Task: tune the biaxial strain in the (111) plane until K2GaAgCl6 (Fm-3m) has a volume per atom of 24.643 Å³, within 0.010 Å³. All runs are PET-OMAD-S in UPET. The available settings are limited to -1.5, -1, -0.5 and 0 %, and the answer must be sought among these.

First run at 0 %: 24.893 Å³.

-1 % is the next setting to try, since the current value is too high and stretching a crystal usually gives it more volume. It comes out at 24.710 Å³.

Drawing a straight line through the last two points puts the target near -1.37 %. So next is -1.5 %: 24.645 Å³.

Close enough to 24.643 Å³, so we're done.